Goal: find the strain along [001] under uniaxial stress at which ZrHf3O8 (Amm2) has a minimum direct gap of 4.541 eV (±0.005 eV). All runs used optB88-vdW in CP2K. All structures had been relaxed with r2SCAN before these runs. Runs are only available at -2, -1, 0, +1 and +2 %.

At -1 % the result is 4.451 eV. That is too low, and one run doesn't tell which way to go, so I tried -2 %: 4.330 eV. Drawing a straight line through the last two results gives about -0.3 %. At 0 %, the closest setting, the result is 4.517 eV. Right direction, but not far enough, so next is +1 %: 4.526 eV. A linear estimate from the last two runs points to about +2.7 %, so I ran the nearest setting, +2 %: 4.539 eV. Close enough to 4.541 eV, so that ends the search after five runs.